The search covers 11 crystals of 5 elements. Target: a bulk modulus of 38.35 GPa, within 5.00 GPa. Each run is one PET-OMat-S calculation in UPET 0.3.1 for one candidate. Here is the volume per atom for each candidate, taken from earlier calculations.

```
candidate,volume per atom (Å³)
Y3ZnTlAsP3 (R3m),31.007
Li2Ag2Sn2SbAs3 (Fmm2),24.870
Ti2Ta4NbVB8 (C2/m),11.743
Zr2CoNi2RuSi4 (C222),14.187
BeCu2GeTe3Se (P1),24.747
CoNiCuAgSn4 (Pm),19.286
ZrSi2GeSn2N8 (Pm),14.088
NaSc3HgSb3As (R3m),32.100
Mg3Zn2BeCd2S8 (Cmm2),21.785
MnCdCu4Sn2S8 (Amm2),21.133
Ni3PdPt2SiGe2 (Pm),13.732
```

Earlier results for crystals of 5 elements give a useful rule. A larger volume per atom mostly comes with a lower bulk modulus. So the volume per atom guides the choice.

First candidate: Mg3Zn2BeCd2S8. Result: 61.06 GPa. Too high. We move to a larger volume per atom and pick BeCu2GeTe3Se, whose volume per atom is 24.747 Å³. This gives 53.60 GPa. A straight line through the last two results reaches the target at a volume per atom near 30.802 Å³. The closest candidate still left is Y3ZnTlAsP3 (31.007 Å³), which gives 39.94 GPa. This crystal meets the target of 38.35 GPa. The search ends after three runs.